For GaN (wurtzite), the shortest interatomic distance should reach 1.979 Å, within 0.001 Å. The task is to find the uniaxial strain along x at which this happens. Each run is a PBE calculation in the unnamed plane-wave code. The calculations can only be done at 0, +0.6, +1.8, +2.4 and +3 %.

The first calculation is at 0 %. The result is 1.967 Å. So far the result is too low. Since stretching a crystal usually moves its atoms apart, the next setting should be +0.6 %. The run with +0.6 % gives 1.971 Å.

The last two runs define a straight line. This line reaches the target at roughly +1.80 %. The run at the nearest setting, +1.8 %, gives 1.976 Å. Following a straight line through the last two points, the target lies near +2.52 %. The next run is therefore at +2.4 %. It gives 1.979 Å. The target of 1.979 Å is met within the tolerance. The search took four runs.